**Search of crystals of space group Cm for a given volume per atom**

Search across 11 crystals of space group Cm. Target volume per atom: 11.488 Å³ ± 0.600 Å³. Each candidate is run with PBE in the unnamed plane-wave code.

Known mean atomic mass for each candidate:

| candidate | mean atomic mass (u) |
|---|---|
| Si7C | 26.1 |
| Ti2Nb3CrN6 | 42.5 |
| SiSn | 73.4 |
| Cd6Te3Se2S | 103.9 |
| YAlInN3 | 45.5 |
| NaSn2HO5 | 37.9 |
| TiSiC2 | 25.0 |
| ScBAs2 | 51.4 |
| Zr4HfTiN6 | 56.3 |
| MgZn3O4 | 35.6 |
| Na2Au2GePb | 120.0 |

Guide for the selection: in earlier results for crystals of space group Cm, mean atomic masses and volumes per atom mostly rise together.

1. Starting with NaSn2HO5, the volume per atom comes out as 13.699 Å³.
2. This is too high, so a crystal with a lower mean atomic mass comes next: Si7C, whose mean atomic mass is 26.1 u. It gives 17.557 Å³.
3. The result for Si7C moved away from the target, against the rule of thumb. Mean atomic mass is not all that counts. Result too high. Next candidate TiSiC2, mean atomic mass 25.0 u, lower than before. Result 11.832 Å³.

This crystal meets the target within tolerance. The search stops here.